Search among 13 crystals of space group P6_3mc for one with an elastic constant C33 of 78.7 GPa, with a tolerance of 10.0 GPa. The elastic constant C33 of each candidate is calculated in turn, with PET-MAD-S 1.6 in UPET 0.3.1. From earlier runs, the mean nearest-neighbour distance of each candidate is as follows.

```json
[
  {"candidate": "HfTiC2", "mean nearest-neighbour distance (Å)": 2.0828},
  {"candidate": "Al5AsC3", "mean nearest-neighbour distance (Å)": 2.0462},
  {"candidate": "ZrTiC2", "mean nearest-neighbour distance (Å)": 2.0872},
  {"candidate": "SnC", "mean nearest-neighbour distance (Å)": 2.1845},
  {"candidate": "NaSnP", "mean nearest-neighbour distance (Å)": 2.7149},
  {"candidate": "ScGaAu", "mean nearest-neighbour distance (Å)": 2.6791},
  {"candidate": "LiAlPI", "mean nearest-neighbour distance (Å)": 2.4045},
  {"candidate": "Ti2MoSiC2", "mean nearest-neighbour distance (Å)": 2.1998},
  {"candidate": "NaZnP", "mean nearest-neighbour distance (Å)": 2.4995},
  {"candidate": "TiGeC2", "mean nearest-neighbour distance (Å)": 1.9849},
  {"candidate": "KSnBi", "mean nearest-neighbour distance (Å)": 3.2068},
  {"candidate": "BeAuSb", "mean nearest-neighbour distance (Å)": 2.4752},
  {"candidate": "MgAuAs", "mean nearest-neighbour distance (Å)": 2.6878}
]
```

Guiding the choice: in earlier results for crystals of space group P6_3mc, those with a larger mean nearest-neighbour distance mostly had a lower elastic constant C33.

Starting with ZrTiC2, the result is 232.8 GPa. Too high. Next is NaZnP, which has a larger mean nearest-neighbour distance (2.4995 Å), giving 54.8 GPa. The two most recent results, joined by a straight line, point to a mean nearest-neighbour distance of roughly 2.4441 Å. BeAuSb, with 2.4752 Å, is the nearest remaining candidate, and its calculation gave 82.5 GPa. This is the crystal we were looking for, so the search stops here.